Which of 11 crystals of space group Fmmm has a density of 7.0 g/cm³, within 0.6 g/cm³? The density is calculated for one candidate at a time with PBE in the unnamed plane-wave code. Each candidate's mean atomic mass is already known. The table below lists these values.

```
candidate  mean atomic mass (u)
Si2C                         23
Cl                           35
BaMg2B2                      42
Os                          190
Ni                           59
W                           184
Cu                           64
Ge                           73
Pd                          106
Al                           27
Mg                           24
```

The choice of candidates is guided by earlier results for crystals of space group Fmmm: there, a higher mean atomic mass mostly comes with a higher density.

For the first candidate, Cu, the calculation gives 8.4 g/cm³. The result is above the target. The search therefore moves to a crystal with a lower mean atomic mass, BaMg2B2 (42 u), which gives 3.8 g/cm³. From the last two points, a straight line predicts a mean atomic mass of roughly 57 u. The nearest remaining crystal is Ni, with 59 u. It yields 8.1 g/cm³. With the results at hand and the rule that steered the search, a suitable crystal would have a mean atomic mass somewhere between 42 u and 59 u. Among the candidates not yet tried, none lies in that range, and the search is closed after three runs. For reference, the closest value found was 8.1 g/cm³, obtained for Ni.